Goal of this workflow: a volume per atom of 27.941 Å³ (within 0.040 Å³) for InAs (zinc blende), reached by adjusting the biaxial strain in the (001) plane. Each run is a PBEsol calculation in the unnamed plane-wave code. The settings available for a run are -3, -2, -1 and 0 %, and nothing in between.

To begin, we calculate at -3 %. The result is 27.407 Å³.

The result so far is too low. Since stretching a crystal usually gives it more volume, the next run moves to -1 %, which gives 27.950 Å³.

Since the value is within the tolerance, the workflow stops at this point.

For exactly 27.941 Å³, interpolation between the runs gives a setting of roughly -1.03 %.